The biaxial strain in the (001) plane at which the band gap of PtSn3Se8 (C2/m) attains 0.335 eV, within 0.005 eV, was located by means of rev-vdW-DF2 calculations in CP2K. Runs are available at -1, -0.5, 0, +0.5 and +1 % and at no other settings.

The first calculation, at -1 %, gave 0.242 eV. An extreme setting was used for the first run, and its value fell short of the target. The remaining candidates therefore all lay to one side of it. Moving to 0 % gave 0.293 eV.

From a linear estimate through the last two runs, the target should be reached at roughly +0.82 %. At +1 %, the closest accessible setting, the value was 0.332 eV. With this value inside the tolerance, the search was concluded.